The question here is at which biaxial strain in the (0001) plane the density of states near the Fermi level of AuPt (R-3m) reaches 0.65 states/eV per atom, within 0.01 states/eV per atom. I answered it with PBEsol calculations in the unnamed code. I should say that runs are possible at -1.6, -0.8, 0, +0.8 and +1.6 % and at nothing in between.

The first setting tried was −0.8 %, and it gave 0.55 states/eV per atom.
This is below the target, but a single run doesn't show which way to move. A second run at +0.8 % gave 0.62 states/eV per atom.
The linear estimate from the two latest runs is about +1.49 %. At +1.6 %, the nearest setting available, the result was 0.65 states/eV per atom.
That meets the target within the tolerance, so there was no need to go further. In all, the search used three runs.

For reference, this is the full list of runs, in the same order as they were carried out.

```
strain (%)  DOS within 0.2 eV of the Fermi level (states/eV per atom)
−0.8                                                             0.55
0.8                                                              0.62
1.6                                                              0.65
```